Adjusting pressure to reach a set maximum zone-centre phonon frequency without LO shift for K2AgSbCl6 (Fm-3m)

Question: at which pressure does the maximum zone-centre phonon frequency without LO shift of K2AgSbCl6 (Fm-3m) reach 304.8 cm⁻¹, within 3.0 cm⁻¹? Answered by calculations with PBEsol in VASP. The calculations can be done at 0, 1, 2 and 4 GPa and at no other settings.

Initial setting 0 GPa. Result: 282.9 cm⁻¹. The starting setting was the end of the available range, and its value was too low. The search can move in one direction only. Next: 1 GPa, giving 298.0 cm⁻¹. Not yet far enough. Continuing in the same direction to 2 GPa gives 311.5 cm⁻¹. Between 1 GPa and 2 GPa there is no further setting, and the target 304.8 cm⁻¹ lies between their results without either being within tolerance. Nearest result: 311.5 cm⁻¹, from 2 GPa. Estimated crossing by straight line: about 1.5 GPa.